The question is which pressure gives KLuS2 (R-3m) a lattice parameter a of 3.964 Å, to within 0.002 Å. I answered it with PBE calculations in VASP. Runs are only available at 0, 0.5, 1 and 2 GPa.

A first run at 0 GPa gives 3.976 Å.

The value is too high, and since pressure usually shortens the lattice parameters, the next run uses 1 GPa. It gives 3.950 Å.

The last two runs, joined by a straight line, put the target near 0.46 GPa. The closest available, 0.5 GPa, gives 3.963 Å.

That is close enough, so the search stops after three runs.